## Step by step: setting the band gap of ZnBeS2 (R3m) with the biaxial strain in the (0001) plane

At which biaxial strain in the (0001) plane does the band gap of ZnBeS2 (R3m) reach 3.02 eV? We allow a tolerance of 0.02 eV and find the answer with r2SCAN-L calculations in VASP. It helps to know from the start that runs are possible only at -1.6, -0.8, 0, +0.8 and +1.6 % and at no setting in between.

We begin at +0.8 %. This first run gives 3.25 eV. This is too high. From one run alone we cannot tell which way to move, so a second run is made at 0 %. It gives 3.17 eV. A linear estimate from the last two runs puts the target at about -1.50 %. The nearest setting we can use is -1.6 %, which gives 2.98 eV. The target lies between the results at -1.6 % and 0 %, so the next run is at -0.8 %, which lies between them. It gives 3.08 eV. The search stops here with no match. A straight line between the results for -1.6 % and -0.8 % reaches 3.02 eV at about -1.28 %, but those two neighbouring settings are the nearest we can use, and neither result is within the tolerance. The closer one is -1.6 %, at 2.98 eV.